Crystals that contain selenium: selection by effective electron mass

To identify which of 12 crystals that contain selenium had an effective electron mass of 1.055 mₑ within 0.030 mₑ, the candidates were calculated individually with PBE in SIESTA 5.4.2. Before these calculations, the structures were relaxed with r2SCAN.

The table below gives the band gap of every candidate, as known from previous calculations.

| candidate | structure | band gap (eV) |
|---|---|---|
| Zn5Te4Se | R3m | 0.917 |
| Li4SeSO8 | P-1 | 4.501 |
| Li2SeO4 | P2_1/c | 4.279 |
| CaY4CdSe8 | F-43m | 1.321 |
| In2HgSe4 | I-4 | 0.807 |
| NaHSeO4 | P2_1/c | 3.722 |
| MgCd3HgSe5 | Cm | 0.649 |
| Li8Se3SO16 | P1 | 4.333 |
| CaY2Se4 | spinel | 2.176 |
| GaInHgSe4 | I-4 | 0.989 |
| Ga2HgSe4 | I-4 | 1.179 |
| MgZnCd6Hg2Se10 | P1 | 0.534 |

Earlier results for crystals that contain selenium showed that those with a larger band gap mostly had a larger effective electron mass, and this guided the choice of candidates. For CaY2Se4, the first candidate, the calculated effective electron mass was 0.486 mₑ. To raise the result, a candidate with a larger band gap was selected, namely Li4SeSO8 (4.501 eV). It gave 1.054 mₑ. This crystal matched the target of 1.055 mₑ, and the search ended after two runs.